## Which share of Ti replaced by Hf gives the wanted Debye temperature for TiB2 (P6/mmm)

Target: a Debye temperature of 765 K for TiB2 (P6/mmm), within 20 K. I vary the share of Ti replaced by Hf and calculate with PBEsol, using Quantum ESPRESSO. Only 0, 33.3, 66.7 and 100 % can be computed, so I stay with those.

I start at 100 %. It gives 725 K. Since the first run sat at an extreme setting and gave too low a value, only one direction is left to search. The next run used 33.3 %. It gave 957 K. Bracketed by 33.3 % and 100 %. I try 66.7 %, which lies between, and get 812 K. There is no setting to report. The target sits between the results for the adjacent settings 66.7 % and 100 %, and neither is close enough. Of the two, 100 % is closer (725 K). On a straight line between them, 765 K corresponds to about 85 %.